# Search over biaxial strain in the (001) plane for a target product of resistivity and mean free path in TiRu (CsCl type)

At what biaxial strain in the (001) plane does the product of resistivity and mean free path of TiRu (CsCl type) come to 14.533 ×10⁻¹⁶ Ω m², within 0.080 ×10⁻¹⁶ Ω m²? To answer this, we ran calculations with PBEsol in GPAW at a sequence of settings. The calculations could only be carried out at -0.5, 0, +0.5 and +1 %, so the answer has to be read from these settings.

At 0 %, the first calculation returned 14.692 ×10⁻¹⁶ Ω m². The result lay too high. To learn which way to move, we ran a second calculation at +1 %, giving 14.900 ×10⁻¹⁶ Ω m². Drawing a straight line through the two most recent results puts the target near −0.76 %. We therefore chose −0.5 %, which is as close as the settings allow, and found 14.288 ×10⁻¹⁶ Ω m². With the neighbouring settings −0.5 % and 0 % bracketing the target of 14.533 ×10⁻¹⁶ Ω m² but neither result within the tolerance, the search concluded without success. Of the two, 0 % came nearest, at 14.692 ×10⁻¹⁶ Ω m². Linear interpolation between them gives an estimate of about −0.20 %.

All of the runs described above appear in the next table, listed in the sequence in which they were made.

```
strain (%)  resistivity × mean free path (×10⁻¹⁶ Ω m²)
0                                               14.692
1                                               14.900
−0.5                                            14.288
```